This section describes how I searched for the strain along [110] under uniaxial stress at which the volume per atom of LiLaZn4Ge4 (P4mm) equals 18.59 Å³ within 0.02 Å³, with calculations at the PBEsol level in GPAW. Only -3, -1.5, 0, +1.5 and +3 % can be used as settings.

The first run, at 0 %, gives 18.79 Å³. At this point the result was too high. It is known that stretching a crystal usually gives it more volume, so the next run used -1.5 % and gave 18.71 Å³. A linear estimate from the last two points gives about -3.8 %, so I chose the nearest available setting, -3 %. This yields 18.58 Å³. The value is within the tolerance, so the search was complete after three runs.